At which share of Cu replaced by Ag does the lattice parameter a of CuSn (NiAs type) reach 4.14 Å, within 0.01 Å? Answered by r2SCAN calculations in VASP 6.6.1. Settings other than 0, 33.3, 66.7, 83.3 and 100 % cannot be run.

Start at 66.7 %, giving 4.31 Å. Too high. A second run at 0 % shows which way to go. It gives 4.14 Å. The target of 4.14 Å is met within tolerance, so the search stops here.